The aim was to find, among 11 crystals that contain aluminium, one whose density is 3.446 g/cm³ to within 0.300 g/cm³. I used r2SCAN in the unnamed code and calculated one candidate at a time. The mean atomic mass of each candidate is already known and is listed below.

\begin{tabular}{lr}
\hline
candidate & mean atomic mass (u) \\
\hline
AlGa2InP4 (P3m1) & 50.64 \\
HfAl3 (Cu3Au type) & 64.86 \\
TiNb5AlRu7 (Amm2) & 89.06 \\
AlInO3 (R-3c) & 37.96 \\
AlGaIn2P4 (Cm) & 56.28 \\
ScAl2N3 (P6\_3mc) & 23.49 \\
Al5As4P (Imm2) & 46.56 \\
TaAlCoRh (P4mm) & 92.44 \\
Al2GaP3 (Cmc2\_1) & 36.10 \\
AlRuWC (P-6m2) & 80.98 \\
AlGaCu2Se4 (I-4) & 67.46 \\
\hline
\end{tabular}

I relied on a trend seen in earlier results for crystals that contain aluminium: where the mean atomic mass is higher, the density is mostly higher as well.

The first candidate is AlInO3, and its density comes out as 6.357 g/cm³. Too high, so I looked for a lower mean atomic mass and took ScAl2N3 (23.49 u). The result is 3.338 g/cm³. This is the crystal sought, with a value that matches 3.446 g/cm³ within the tolerance.